In this example we search 12 crystals that contain tin for one with an effective electron mass of 0.266 mₑ, within 0.010 mₑ. Each candidate's effective electron mass is calculated in turn with rev-vdW-DF2 in VASP 6.6.1. The table below lists the band gap of each candidate, taken from earlier calculations.

```
candidate           band gap (eV)
SnPb3O4 (I4mm)              0.927
Ge6Sn2Se7S (Cm)             0.589
GeSnS2 (Pma2)               0.628
Zr2Sn3Se5S5 (P3m1)          0.482
SiSnC2 (P-3m1)              0.694
GeSn3O4 (P2_1)              1.458
Sr3SnI8 (P3m1)              1.908
Mg3Sn5O8 (P4mm)             1.167
SnSe2 (CdI2 type)           0.302
CaSn3O4 (Cm)                1.056
GeSnS2 (Cmc2_1)             0.789
MgGeSn4O6 (P4mm)            0.766
```

A helpful pattern from earlier results on crystals that contain tin is that a larger band gap usually comes with a larger effective electron mass. We follow it when choosing.

First, GeSn3O4: the calculation gives 0.394 mₑ.

We are above the target, so we go to Mg3Sn5O8, whose band gap is smaller at 1.167 eV. This gives 0.599 mₑ.

With Mg3Sn5O8, we have moved away from the target despite the rule of thumb. The band gap alone does not decide the result, and we carry on searching. Since the value is too high, we look for a smaller band gap. SnSe2 has 0.302 eV, and its result is 0.264 mₑ.

This lies within the tolerance, so we have found our crystal after three runs.